For HfSnSe2S2 (P3m1), we search for the pressure that gives a minimum optical phonon frequency of 21.09 cm⁻¹ within 0.60 cm⁻¹, using PBE+D3(BJ) in VASP. The data set contains runs at 0, 1, 2 and 4 GPa only.

The first run, at 2 GPa, gives 28.03 cm⁻¹. Too high, but one run leaves the direction unknown. We therefore run at 1 GPa, which yields 25.13 cm⁻¹. Drawing a straight line through the last two results, we expect the target at about -0.4 GPa. The run at 0 GPa, the nearest option, yields 21.10 cm⁻¹. The target, 21.09 cm⁻¹, is reached within the tolerance, and the search stops.